Search for the strain along [100] under uniaxial stress that gives HgO (Pnma) a target minimum direct gap

The strain along [100] under uniaxial stress is to be found at which HgO (Pnma) has a minimum direct gap of 1.799 eV, within 0.006 eV. Calculations are done with r2SCAN+rVV10 in VASP. Runs are restricted to the settings -1.5, -0.75, 0, +0.75 and +1.5 %.

First, 0 % is tried, giving 1.742 eV.

This lies below the target. For a second point, the run at -0.75 % gives 1.770 eV.

A straight line through the two latest results meets the target at about -1.53 %. The setting -1.5 % is taken as nearest and gives 1.796 eV.

This result lies within the tolerance, so no further runs are needed. Total: three runs.